Matching a prescribed mean nearest-neighbour distance within a set of crystals of space group P6_3/mmc

Using CP2K 2026.2 with PBE, mean nearest-neighbour distance is calculated candidate by candidate to find which of 10 crystals of space group P6_3/mmc reaches 2.38 Å within 0.02 Å. For every candidate, mean atomic mass is known in advance:

| candidate | mean atomic mass (u) |
|---|---|
| RuGe | 86.85 |
| In2Cd2O5 | 59.38 |
| Cr2AlC | 35.75 |
| InSi2N | 46.25 |
| InGe2N | 68.52 |
| InSn2N | 91.56 |
| Ti2GeC | 45.09 |
| Zn2In2O5 | 48.93 |
| BaTaO3 | 73.26 |
| InPb2N | 135.81 |

For crystals of space group P6_3/mmc, earlier results show that a higher mean atomic mass mostly goes with a larger mean nearest-neighbour distance. This trend guides the choice of the next candidate. The calculation for Zn2In2O5 comes first and returns 2.05 Å. Next is InSn2N, whose mean atomic mass of 91.56 u is higher. Its result is 2.69 Å. A straight line through the last two results puts the target at a mean atomic mass of about 70.91 u. Closest among those left is BaTaO3 (73.26 u), which gives 2.24 Å. From a straight line through the two latest points, the target lies near a mean atomic mass of 78.95 u. We calculate RuGe, at 86.85 u, and obtain 2.44 Å. The search concluded without a match. Based on the results obtained and the rule guiding the selection, the desired crystal should have a mean atomic mass between 73.26 u and 86.85 u, yet none of the remaining untried candidates falls within this range. The closest computed value, 2.44 Å, was found for RuGe.